Which of 10 crystals that contain magnesium has an effective hole mass of 0.16 mₑ, within 0.04 mₑ? The effective hole mass is calculated for one candidate at a time with PBE+D3(BJ) in CP2K. Before the search starts, the band gap of the candidates is already available from earlier calculations. The values are collected here.

| candidate | structure | band gap (eV) |
|---|---|---|
| Mg2SnS3 | Immm | 0.80 |
| CaMg2Cl6 | C2/m | 5.09 |
| CsMgF3 | cubic perovskite | 6.82 |
| Mg2GeSnO4 | Pm | 1.39 |
| BaCaMgTeO6 | F-43m | 1.72 |
| MgPb5Te3Se3 | P3m1 | 0.61 |
| MgZn2Cd2Te5 | R3m | 0.78 |
| MgAl2S4 | R-3m | 1.99 |
| Mg3SbAs | C2/m | 0.36 |
| MgTe | zinc blende | 2.25 |

Among crystals that contain magnesium, a larger band gap has mostly gone together with a larger effective hole mass in earlier results. The search uses this as a guide.

Starting with BaCaMgTeO6, the calculated effective hole mass is 1.12 mₑ.

The result lies above the target, which points to a smaller band gap. The next candidate is Mg3SbAs, with 0.36 eV, and it gives 0.16 mₑ.

The result matches the target of 0.16 mₑ within the tolerance, and this crystal is the one sought. The search ends after two runs.